Task: find the strain along [1-100] under uniaxial stress at which the minimum direct gap of Ga2SeS (P3m1) reaches 0.66 eV, within 0.01 eV. We answer this with LDA calculations in CP2K. The structures used here come from an earlier relaxation with PBE+D3(BJ), which is another method. The available settings are -1, 0, +1 and +2 %. No other values can be used.

The first run is at 0 %. It gives 0.82 eV. The result is above the target. To find the direction, we run at -1 %. This gives 0.90 eV. From the last two runs, a straight line points to about +2.0 %. We use +2 %, the nearest available setting. The result is 0.66 eV. The result is within the tolerance. The search is done.